This section finds the share of Ge replaced by C that gives Si5Ge6Pb (Cm) a mean nearest-neighbour distance of 2.3967 Å. The tolerance is 0.0300 Å. PBEsol calculations in VASP 6.6.1 are used. Runs are possible only at 0, 33.3, 50, 83.3 and 100 %.

A first calculation at 33.3 % yields 2.1344 Å.

The value is too low, and the direction is not yet known. A run at 0 % gives 2.4154 Å.

That is close enough to 2.3967 Å. No further runs are needed.